The question here concerns HfTi3O8 (Cm): for what biaxial strain in the (001) plane is its band gap equal to 3.04 eV, within 0.01 eV? I address it with PBEsol, as implemented in VASP. Calculations are available only at the following settings: -3.6, -2.4, -1.2 and 0 %.

The run at −1.2 %, with which I began, gives 2.95 eV. This is too low. Since one run does not tell me in which direction to move, I made a second run at −2.4 %, which gives 3.00 eV.

A straight line through the last two runs reaches the target at about −3.4 %. The nearest available setting is −3.6 %, and there I obtain 3.04 eV. This meets the target of 3.04 eV within the tolerance, which concludes the search.